The search concerns La (hcp): which biaxial strain in the (0001) plane gives a volume per atom of 39.9 Å³, within 0.1 Å³? It is carried out with BLYP in SIESTA. Only the settings -0.8, 0, +0.8 and +1.6 % can be used for runs.

The first run is made at 0 %. Result: 40.4 Å³. So far the result is too high. It is known that stretching a crystal usually gives it more volume. The next setting was therefore −0.8 %, which gave 39.9 Å³. The target is reached within the tolerance, and the search is stopped.